For Ba2YCu3O7 (Pmmm), the strain along [100] under uniaxial stress giving a mean nearest-neighbour distance of 2.1124 Å, to within 0.0004 Å, was sought through a series of calculations with MACE-MPA-0 in MACE. The runs were restricted to the following settings: 0, +1, +2 and +3 %.

At 0 %, the starting point, the result was 2.0997 Å. The value so far was too low. Since stretching a crystal usually moves its atoms apart, the next run used +1 %, which gave 2.1059 Å. A linear estimate from the last two runs gave about +2.0 %, and the calculation was therefore made at +2 %, the nearest setting, yielding 2.1112 Å. The last step had gone the right way but not far enough, so the next run was made further on, at +3 %. It gave 2.1133 Å. No setting met the tolerance. The target of 2.1124 Å fell between the results for the neighbouring settings +2 % and +3 %, yet both missed it. +3 % came closest, at 2.1133 Å. Linear interpolation between the two placed the target at about +2.6 %.